Among 11 crystals of space group P6_3mc that contain tellurium, which one has a lattice parameter a of 4.5930 Å, to within 0.0100 Å? Each candidate is calculated in turn with PBEsol, using VASP.

The mean atomic mass needs no calculation, as it is known for all candidates. It is shown in the table below.

<table>
<tr><th>candidate</th><th>mean atomic mass (u)</th></tr>
<tr><td>MgTe</td><td>75.95</td></tr>
<tr><td>HgPbTe2</td><td>165.75</td></tr>
<tr><td>MgZnTe2</td><td>86.22</td></tr>
<tr><td>HgZnTe2</td><td>130.29</td></tr>
<tr><td>Cd3TeSe2</td><td>103.80</td></tr>
<tr><td>CdTe</td><td>120.00</td></tr>
<tr><td>Zn2HgTe3</td><td>119.02</td></tr>
<tr><td>HgTe</td><td>164.09</td></tr>
<tr><td>Zn2TeS</td><td>72.60</td></tr>
<tr><td>Zn2CdTe3</td><td>104.33</td></tr>
<tr><td>Mg2TeS</td><td>52.07</td></tr>
</table>

Among crystals of space group P6_3mc that contain tellurium, a higher mean atomic mass has mostly gone with a larger lattice parameter a in earlier results. This helps us decide which candidate to try. The first candidate is Mg2TeS, whose lattice parameter a comes out at 4.2773 Å. The result is below the target, so we move to a crystal with a higher mean atomic mass. We choose CdTe (120.00 u), which gives 4.5890 Å. The target of 4.5930 Å is met within the tolerance, so this is the crystal we wanted.